**Determination of the strain along [001] under uniaxial stress at which MoTeS (Cm) reaches a target density**

The question is at which strain along [001] under uniaxial stress the density of MoTeS (Cm) equals 6.663 g/cm³, to within 0.006 g/cm³. It is answered by PBE+D3(BJ) calculations carried out in GPAW. Runs are available only at the following settings: 0, +1.5, +3 and +4.5 %.

The initial calculation at 0 % yields 6.746 g/cm³. The current result is too high. It is known that stretching a crystal usually lowers its density. Accordingly, +1.5 % is chosen next. Result: 6.702 g/cm³. Assuming a linear dependence between the last two runs gives +2.8 %. The closest setting available, +3 %, yields 6.660 g/cm³. This meets the target within the tolerance, which concludes the search.